The task: find the share of Br replaced by Cl at which Zn2PBr (P3m1) has a lattice parameter a of 3.9647 Å, within 0.0010 Å. We use PET-OMat-S+D3(BJ) in UPET for each run. Pick from 0, 33.3, 66.7 and 100 %. Those are the only settings we can run.

We start at 0 %. The result is 3.9830 Å. The first run sat at one end of the settings, and the value was too high. There is nowhere to go but the other way. So the next run uses 33.3 %, which gives 3.9723 Å.

Using a straight line through the last two runs, we expect the target near 57 %. The closest setting is 66.7 %, and it gives 3.9644 Å. This is close enough to the target of 3.9647 Å, and we stop after three runs.